Target electronic permittivity in crystals that contain oxygen

We calculate the electronic permittivity of 10 crystals that contain oxygen one after the other with PBEsol in the unnamed plane-wave code, until a value lies within 0.090 of 6.691.

Values of minimum direct gap from earlier calculations are available for all candidates and are shown in the following table.

```
candidate          minimum direct gap (eV)
Al3GaO6 (R-3)                        4.848
Ba3Ti2SnO9 (Cmmm)                    2.435
ThZr2O6 (C2/m)                       4.627
Lu4S5O (C2)                          2.357
CaTi2SnO6 (P4mm)                     2.466
TiZn2PbO6 (R3)                       1.605
Ba2HfTiO6 (Fm-3m)                    2.487
TaNbBi2O8 (P2)                       2.388
SrTiO3 (Amm2)                        2.312
CeO2 (rutile)                        2.223
```

The search draws on a trend seen earlier for crystals that contain oxygen: a larger minimum direct gap mostly comes with a lower electronic permittivity.

The search begins with Ba3Ti2SnO9, which gives 5.787. Since the value is below the target, the next candidate has a smaller minimum direct gap: TiZn2PbO6 at 1.605 eV, giving 6.739. This value matches the target of 6.691 within the tolerance, so the search ends with this crystal.